The task was to find the pressure that brought the density of WMoN2 (P-3m1) to 12.97 g/cm³, within 0.05 g/cm³. Calculations were done with PBE in CP2K 2026.2. The search was limited to the settings for which runs were possible, namely 0, 4, 8 and 16 GPa.

At 0 GPa, the first result was 12.60 g/cm³. 4 GPa came next and gave 12.73 g/cm³. It was chosen because the value had been too low and pressure raises the density.

From a straight line through the last two points, the target lay at about 11.4 GPa. The run at 8 GPa, the nearest setting, gave 12.87 g/cm³. The change was in the right direction but too small, so we went on to 16 GPa, which gave 13.12 g/cm³. The target of 12.97 g/cm³ fell between the results of two adjacent settings, 8 GPa and 16 GPa. Neither was within the tolerance, so the search found no setting. The closest result, 12.87 g/cm³, came from 8 GPa. A linear estimate placed the target near 11.2 GPa.